Searching crystals of space group P3m1 that contain nitrogen for a given shear modulus

Which of 10 crystals of space group P3m1 that contain nitrogen has a shear modulus of 43.26 GPa, to within 6.00 GPa? The shear modulus is calculated with PET-MAD-S 1.6 in UPET, one candidate at a time. The formation energy of every candidate is already known from earlier calculations. The values are these.

| candidate | formation energy (eV/atom) |
|---|---|
| Nb2Mo2CN3 | -0.70 |
| Hf2TaNbN4 | -1.61 |
| MgSnN2 | -0.41 |
| AlGa4InN6 | -0.69 |
| HfNbCN | -1.25 |
| Ga2InB3N6 | -0.35 |
| Al6PN5 | -1.34 |
| In6SbAs3N2 | -0.02 |
| In2BAs2N | -0.03 |
| Ga5In3As4N4 | -0.06 |

Among crystals of space group P3m1 that contain nitrogen, a higher formation energy has mostly gone with a lower shear modulus in earlier results. The search uses this as a guide, within crystals of space group P3m1 that contain nitrogen.

In6SbAs3N2 is calculated first and gives 24.81 GPa. Too low. The next candidate should have a lower formation energy, so Ga5In3As4N4 (-0.06 eV/atom) is tried. It gives 35.26 GPa. That is too low, so next comes a crystal with a lower formation energy: Ga2InB3N6, at -0.35 eV/atom. It gives 64.22 GPa. The search ended without a match. The results so far and the rule guiding the search put the formation energy of the wanted crystal between -0.35 eV/atom and -0.06 eV/atom. No untried candidate falls in that range. The closest result was that of Ga5In3As4N4, at 35.26 GPa.